The aim was to find the thickness of a film with (110) faces for which the mean nearest-neighbour distance of ScRu (CsCl type) equals 2.72 Å to within 0.01 Å. To this end, PBE calculations were run with Quantum ESPRESSO. No runs can be carried out except at 4.5, 9.1, 13.6 and 18.2 Å.

The starting point was 4.5 Å, for which 2.64 Å was found. A value below the target was obtained in the first run, which used a setting at one end of the range. The search is therefore continued on the one remaining side, with 9.1 Å. The result is 2.72 Å. The target of 2.72 Å is thus met within the tolerance, and the search is ended after two runs.